## Number of layers required for a target electron affinity in BN (Fmm2)

For BN (Fmm2), the number of layers is sought at which the electron affinity equals 1.139 eV to within 0.030 eV. The runs are done with HSE06@PBE in GPAW. Geometries were taken from a prior relaxation with rev-vdW-DF2. The available settings are limited to 1, 2, 3 and 4 layers.

At 4 layers, the first result is 1.556 eV. The starting setting lay at the limit of the range, and its value exceeded the target. All remaining candidates lay on one side of it. 3 layers was tried next and gave 1.424 eV.

Since the target was not yet reached, the search goes further to 2 layers, which gives 1.149 eV. This lies within the tolerance of the target, so the search ends.